Screening crystals that contain nitrogen by minimum direct gap

Which of 10 crystals that contain nitrogen reaches a minimum direct gap of 1.20 eV, within 0.06 eV? We answer by computing candidates in turn with r2SCAN in VASP.

For each candidate, the mean nearest-neighbour distance is known from previous calculations. These values are shown below.

\begin{tabular}{lrr}
\hline
candidate & structure & mean nearest-neighbour distance (Å) \\
\hline
ScIn3N4 & Pc & 2.13 \\
InAlN2 & Cm & 1.95 \\
CaHfN2 & P4/nmm & 2.11 \\
Sr2SiCN4 & C2/m & 1.70 \\
Y3Sc2InN6 & P2/m & 2.33 \\
Ge2N2O & Cmc2\_1 & 1.79 \\
NaAsBrN & R3m & 2.43 \\
K2HN & R3m & 1.79 \\
HfSi5N8 & R-3m & 1.84 \\
AlGa2As2N & I-4m2 & 2.25 \\
\hline
\end{tabular}

Earlier results for crystals that contain nitrogen show that a larger mean nearest-neighbour distance mostly goes with a smaller minimum direct gap. This trend guides the choice of candidates.

The search begins with HfSi5N8. Its minimum direct gap is 2.48 eV.

The value lies above the target, so we move to a larger mean nearest-neighbour distance. ScIn3N4 has 2.13 Å and gives 1.19 eV.

This lies within the tolerance, so this crystal is the one looked for.